Which biaxial strain in the (0001) plane gives NaYSe2 (R-3m) a minimum direct gap of 2.755 eV, within 0.010 eV? This is found by calculation, with PBE in CP2K. The available settings are -2.4, -1.6, -0.8 and 0 %, and no others.

At 0 %, the first calculation gives 2.824 eV. Since the first run sat at the edge of the available settings and its value was too high, the remaining settings all lie on one side. Of these, -0.8 % is tried next and gives 2.753 eV.

This is close enough, and the search ends. An interpolation between the runs gives about -0.777 % for exactly 2.755 eV.